The question is at which biaxial strain in the (001) plane the band gap of TiO2 (C2/m) reaches 4.95 eV, within 0.02 eV. I approached it with GLLB-SC calculations in GPAW. Before these calculations, the structures were relaxed with a different method, LDA. No settings other than -3, -1.5, 0, +1.5 and +3 % can be used for the runs.

At 0 %, the calculation gives 5.13 eV. The value is above the target. Since one point does not indicate the direction, I tried -3 % next, which gave 5.35 eV.

Drawing a straight line through the two most recent points puts the target near +2.5 %, so the next run is at +3 %, the closest setting available, and it yields 4.94 eV. This meets the target within the tolerance. The search is complete after three runs.